# Selection among crystals that contain hafnium by band gap

Among 11 crystals that contain hafnium, one with a band gap of 1.0 eV, within 0.2 eV, was searched for by calculating candidates one by one with LAK in VASP. The crystal structures used here had previously been relaxed with PBE. Each candidate's mean atomic mass, known in advance, appears in the table below.

```
candidate	structure	mean atomic mass (u)
ZrHf3O8	Pmm2	62.9
ZrHfO4	P-4m2	55.6
HfNbN2	P4/mmm	74.9
Hf8O13	R-3	77.9
HfTiN2	P-6m2	63.6
ZrHf3N4	Cmmm	85.3
Ba2HfTiO6	Amm2	59.7
HfTiSi2O8	Pm	34.2
Sc2HfSiO7	Cm	37.1
SrHfRu2Ge2	Pmn2_1	102.3
HfSiO4	P2_1/c	45.1
```

For crystals that contain hafnium, earlier results indicate that the band gap is mostly smaller where the mean atomic mass is higher. This served as a guide in the search.

1. The first candidate, SrHfRu2Ge2, gives a band gap of 0.0 eV.
2. Being too low, the value calls for a lower mean atomic mass. For Hf8O13, with 77.9 u, the result is 0.9 eV.

With this result within the tolerance, the crystal meets the target of 1.0 eV, and no further candidates were examined.